This page tracks a search: what biaxial strain in the (001) plane brings the density of states near the Fermi level of TiNb3O8 (C2/m) to 0.461 states/eV per atom, to within 0.007 states/eV per atom? The calculations use PBE in VASP. We pick the answer from -4.5, -3, -1.5 and 0 %, because those are the only settings we can run.

The first run, at 0 %, gives 0.543 states/eV per atom. We begin at the edge of the range and get a value that is too high. This leaves one direction open, so we continue with -3 % and obtain 0.477 states/eV per atom. The direction is right but the step falls short. A run at -4.5 % gives 0.442 states/eV per atom. The search ends without a match. The neighbouring settings -4.5 % and -3 % bracket 0.461 states/eV per atom, yet both results miss the tolerance. -3 % comes closest at 0.477 states/eV per atom, and linear interpolation between the two puts the target at about -3.7 %.